Adjustment of the mean nearest-neighbour distance of Fe (bcc) through the strain along [001] under uniaxial stress

Calculations with PBEsol, performed in VASP, are used to find the strain along [001] under uniaxial stress that brings the mean nearest-neighbour distance of Fe (bcc) to 2.4121 Å within 0.0006 Å. The settings accessible to the calculations are restricted to -2.4, -1.2, 0, +1.2 and +2.4 %.

Starting at +2.4 %, the calculation yields 2.4190 Å. The last value was found to be too high. This points to the side of 0 %, because stretching a crystal usually moves its atoms apart, and a value of 2.4124 Å was obtained with that setting. This is within the tolerance of the target, 2.4121 Å, and the search was ended after two runs.